The question here is at which pressure the lattice parameter a of AlAs (zinc blende) reaches 5.5663 Å, within 0.0030 Å, and we answer it with LDA calculations in Quantum ESPRESSO 7.5. The calculations can only be carried out at 0, 1, 2 and 3 GPa, so the answer has to come from among these settings.

The first run, at 0 GPa, gives 5.6359 Å. Our current value is too high. Physics points the way here: pressure usually shortens the lattice parameters. Following that, we moved to 1 GPa and obtained 5.6120 Å. From a straight line through the previous two points, the target should lie at roughly 2.9 GPa. Running at the nearest setting, 3 GPa, gives 5.5676 Å. That is close enough to the target of 5.5663 Å, and no further runs are needed.